PBE calculations in GPAW are used to find at which biaxial strain in the (010) plane the mean nearest-neighbour distance of GaAlAs2 (C222) equals 2.5005 Å, within 0.0020 Å. Calculations can be carried out only at the following settings: -1.5, 0, +1.5 and +3 %.

The search starts at 0 %, which gives 2.4866 Å.

Because stretching a crystal usually moves its atoms apart, a value that is too low indicates which side to search next. The choice is +1.5 %, giving 2.5003 Å. This is within the tolerance of the target, and the search ends.